For Hg2SeS (P3m1), we look for the biaxial strain in the (0001) plane that gives a volume per atom of 27.1 Å³, accepting a deviation of 0.1 Å³. The runs are done with LAMMPS at the Stillinger-Weber level. Keep in mind that calculations are possible at 0, +1, +2 and +3 % and at no other settings.

The first run, at 0 %, gives 26.6 Å³. Known from physics: stretching a crystal usually gives it more volume. With the current value too low, the search moves to +2 % and obtains 27.1 Å³. Since this value is within the tolerance, we stop here, after two runs.